# Among films that contain silicon, a crystal with the wanted work function

We want to find which of 11 films that contain silicon has a work function of 4.60 eV, within 0.07 eV. We calculate the work function for one candidate at a time with PBE in GPAW. Earlier calculations give the mean nearest-neighbour distance of each candidate, as listed below.

```
candidate        crystal structure    film  mean nearest-neighbour distance (Å)
Si4C(110)                     C2/m   9.5 Å                                2.118
RhSi(001)                   P2_1/c  10.2 Å                                2.421
TiPdSi2(100)                Pmn2_1   5.9 Å                                2.509
LaCeAl2Si2(010)               Imm2   4.3 Å                                2.651
W3Si4Ge2(010)                 Fmm2   6.9 Å                                2.551
HfPtSi(010)                   Pnma   3.9 Å                                2.571
TiTaSi2(010)                  Immm   4.5 Å                                2.591
WMoSi4(100)                 P4/nmm   6.4 Å                                2.548
BaSi(001)                     Cmcm  10.4 Å                                2.901
NbSi2(0001)                 P6_422  11.0 Å                                2.590
Pt2SiGe(010)                P2_1/m   5.5 Å                                2.430
```

Earlier results for films that contain silicon show that those with a larger mean nearest-neighbour distance mostly have a smaller work function. I use this to guide the choice.

The search opens with BaSi(001), which gives 2.49 eV.

Since the last value is too low, the next candidate is RhSi(001), with a smaller mean nearest-neighbour distance of 2.421 Å. We obtain 4.60 eV.

The result falls within the tolerance, so this is the crystal the search is after.